### Screening of crystals of two elements for a set entropy at 298 K

Which of 11 crystals of two elements has an entropy at 298 K of 32.06 J/(K·mol of atoms), within 0.70 J/(K·mol of atoms)? The entropy at 298 K is calculated with PBEsol in VASP 6.6.1, one candidate at a time.

Values of the mean nearest-neighbour distance from earlier calculations are collected below for all candidates.

| candidate | structure | mean nearest-neighbour distance (Å) |
|---|---|---|
| AuSn | NiAs type | 2.8150 |
| Ta2Mo | I4/mmm | 2.7551 |
| PdRh | P4/mmm | 2.7011 |
| WSi2 | P6_222 | 2.5626 |
| RhSn | NiAs type | 2.6655 |
| Si7C | Amm2 | 2.1381 |
| BaSi2 | CdI2 type | 2.6955 |
| LuRh2 | cubic Laves | 2.7567 |
| GaP | P4_2/mnm | 2.3365 |
| IrW | Pmma | 2.7140 |
| AlP | zinc blende | 2.3691 |

Earlier results for crystals of two elements show that those with a larger mean nearest-neighbour distance mostly have a higher entropy at 298 K, and this guides the choice.

For the first candidate, Ta2Mo, the result is 34.61 J/(K·mol of atoms). Since the result is too high, BaSi2 is chosen for its smaller mean nearest-neighbour distance (2.6955 Å). It gives 31.95 J/(K·mol of atoms). This meets the target: BaSi2 gives 31.95 J/(K·mol of atoms), after two runs.